The question was what biaxial strain in the (0001) plane brings the strain normal to the plane of TiTaNb2N4 (P3m1) to 0.9 %, give or take 0.1 %. I searched for the answer with PET-MAD-S 1.6 in UPET. The settings available to me are -3, -1.5, +1.5 and +3 %, and nothing in between.

The first calculation was at +3 %. It came out at -0.7 %. The value so far was too low. Since a crystal that is stretched in a plane usually gets thinner across it, I knew which side to go to, and the next run at +1.5 % gave -0.3 %. A linear estimate from the two latest runs gives about -3.0 %. The nearest available setting is -3 %, and there the result was 1.0 %. This is close enough to 0.9 %, and the search ended with that run.